The strain along [11-20] under uniaxial stress is sought at which Mg2VBO6 (R3) has an effective electron mass of 2.90 mₑ, with a tolerance of 0.01 mₑ. Calculations with PBEsol in CP2K 2026.2 decide the question. The set of permitted settings is restricted to -4.5, -3, -1.5 and 0 %.

At 0 % the calculation yields 2.62 mₑ. An extreme setting was used first and gave a value below the target. The search is thus confined to the settings on the opposite side, of which −3 % is taken next. It yields 2.79 mₑ.

The linear estimate based on the last two runs is −4.9 %. At −4.5 %, the nearest setting available, the result is 2.90 mₑ. The deviation from 2.90 mₑ is within the tolerance. The search is complete after three runs.